A search of crystals of space group Immm for a specified density of states near the Fermi level

Using SCAN+rVV10 in VASP, the density of states near the Fermi level is calculated for one candidate after another, in order to find which of 8 crystals of space group Immm reaches 0.23 states/eV per atom within 0.02 states/eV per atom. The crystal structures had been relaxed with r2SCAN before these calculations.

The following table gives the mean atomic mass of all candidates, as known beforehand.

| candidate | mean atomic mass (u) |
|---|---|
| TaPd2 | 131.26 |
| In3SbTe2 | 120.24 |
| Sr3Mn2O5 | 45.27 |
| Pd2Mo | 102.93 |
| NbPd2 | 101.92 |
| Ba2CuO3 | 64.37 |
| Sr3Cu2O5 | 46.99 |
| TiPd2 | 86.90 |

Since earlier results for crystals of space group Immm show that a higher mean atomic mass mostly accompanies a higher density of states near the Fermi level, this relation serves as a guide in choosing among the candidates.

The first candidate is Sr3Mn2O5, whose density of states near the Fermi level comes out as 0.13 states/eV per atom. Since the value is too low, a candidate with a higher mean atomic mass is chosen, namely Sr3Cu2O5 (46.99 u). The calculation gives 0.23 states/eV per atom. This lies within the tolerance, and the crystal is accordingly the one sought.